Tuning the density of Zr3HfO8 (Amm2) by adjusting the biaxial strain in the (001) plane

Which biaxial strain in the (001) plane gives Zr3HfO8 (Amm2) a density of 6.918 g/cm³, within 0.010 g/cm³? To find out, we ran PBE calculations in VASP 6.6.1 at several settings. We were able to run the calculations at -0.75, 0, +0.75 and +1.5 %, and at no other settings.

We begin at 0 %, which yields 7.001 g/cm³. Because stretching a crystal usually lowers its density, a result that is too high tells us which side of the range to try next. We therefore choose +1.5 % and obtain 6.834 g/cm³. Based on a linear estimate through the last two runs, the target should lie at about +0.75 %. At +0.75 %, the nearest available setting, the result is 6.918 g/cm³. This lies within the tolerance, which completes the search.